Calculations with optB88-vdW in CP2K 2026.2, made for one candidate at a time, are to find which of 12 sheets that contain tellurium has an electron affinity of 4.250 eV, within 0.040 eV. The table below lists the mean nearest-neighbour distance of each candidate, taken from calculations made earlier.

| candidate | form | mean nearest-neighbour distance (Å) |
|---|---|---|
| BiSbTe2Se | single layer | 3.070 |
| WMoTe4 | single layer | 2.786 |
| SbAsTe2Se | single layer | 2.940 |
| WTe2 | 3 layers | 2.767 |
| PdTe2 | single layer | 2.667 |
| BiSb3Te6 | single layer | 3.076 |
| GaTe | 2 layers | 2.607 |
| Bi5SbTe9 | single layer | 3.124 |
| PbBi2Te4 | 2 layers | 3.199 |
| InTe | single layer | 2.862 |
| Sb2Te3 | single layer | 3.094 |
| MoTe2 | single layer | 2.774 |

Previous results for sheets that contain tellurium show mean nearest-neighbour distance and electron affinity rising mostly together, those with a larger mean nearest-neighbour distance having a larger electron affinity. This guides the selection.

MoTe2 is taken first, with a result of 3.391 eV. Since the value is too low, PbBi2Te4 is chosen next for its larger mean nearest-neighbour distance of 3.199 Å. It yields 4.655 eV. The last two results, joined by a straight line, point to a mean nearest-neighbour distance of about 3.063 Å. The next candidate is BiSbTe2Se, whose mean nearest-neighbour distance of 3.070 Å comes closest, and it gives 4.658 eV. The rule of thumb fails for BiSbTe2Se, whose result lies further from the target. Other things besides the mean nearest-neighbour distance matter, and the search continues. Since the value is too high, InTe is chosen next for its smaller mean nearest-neighbour distance of 2.862 Å. It yields 4.227 eV. The search ends with InTe, whose value of 4.227 eV lies within the tolerance, after four runs.